### Search for a target band gap among crystals that contain tin

The aim is to find which of 9 crystals that contain tin has a band gap of 1.53 eV, within 0.10 eV. The band gap is calculated for one candidate at a time with revTPSS in VASP 6.6.1. The crystal structures had been relaxed with r2SCAN before these calculations.

Each candidate is listed below with its known mean atomic mass.

| candidate | structure | mean atomic mass (u) |
|---|---|---|
| ZrHfSiSnO8 | Pmm2 | 45.38 |
| Si4Ge5Sn2C | Cm | 60.41 |
| Zn2SiSnAs4 | I-4 | 72.16 |
| ZrPtSn2Se8 | C2/m | 96.29 |
| Ba2TiSnO6 | P4/mmm | 53.72 |
| CuRu2Sn | Heusler | 96.10 |
| GeSnO4 | Pnc2 | 42.56 |
| SnBiSbSe4 | R3m | 109.33 |
| Ba3Ti2SnO9 | Cmmm | 51.36 |

Earlier results for crystals that contain tin show that those with a higher mean atomic mass mostly have a smaller band gap. This was used to guide the choice.

The first calculation is for CuRu2Sn and gives 0.00 eV. Because the result is too low, Zn2SiSnAs4 is calculated next, as its mean atomic mass of 72.16 u is lower. It gives 0.70 eV. A straight line through the last two results puts the target at a mean atomic mass of about 43.77 u. Of the candidates left, GeSnO4 comes nearest, with 42.56 u, and it gives 1.57 eV. This crystal is therefore the one that was looked for.